### Target lattice parameter c of InAs (wurtzite) and the share of In replaced by Ga that yields it

For InAs (wurtzite), we vary the share of In replaced by Ga until the lattice parameter c matches 6.69 Å within 0.03 Å. All runs use PBE in the unnamed code. The available settings are limited to 0, 25, 50, 75 and 100 %.

A first run at 75 % gives a value of 6.82 Å. The value exceeds the target. To find the direction, we run a second calculation at 100 %, which gives 6.67 Å. This satisfies the tolerance, and the search concludes. We interpolate between the calculated points and find that exactly 6.69 Å lies near 96.7 %.